Target: a formation energy of -2.1026 eV/atom, within 0.0500 eV/atom. The candidates are 9 crystals that contain magnesium. Their formation energy is calculated one by one with LDA in CP2K. The volume per atom of every candidate is known from earlier calculations. It is listed below.

| candidate | volume per atom (Å³) |
|---|---|
| Mg2SeS (Cm) | 24.11 |
| Mg2SeS (P-4m2) | 24.12 |
| Mg4SnTe2S3 (I4mm) | 22.10 |
| MgH2O2 (P-3m1) | 7.55 |
| MgZnHgS3 (P3m1) | 21.85 |
| Mg4SiSnO8 (F-43m) | 10.17 |
| Mg2Tl3As3 (P4mm) | 22.66 |
| Mg2Zn3O5 (Cm) | 11.61 |
| Mg5Zn2Se7 (Immm) | 19.53 |

The candidates are crystals that contain magnesium. For such crystals that contain magnesium, earlier results link a larger volume per atom with a higher formation energy in most cases. The choice relies on this link.

The first candidate is Mg4SnTe2S3. Its formation energy comes out at -0.9542 eV/atom. That is too high. The next candidate has a smaller volume per atom. It is Mg2Zn3O5, with a volume per atom of 11.61 Å³. It gives -2.0697 eV/atom. It matches the target of -2.1026 eV/atom. The search stops after two runs.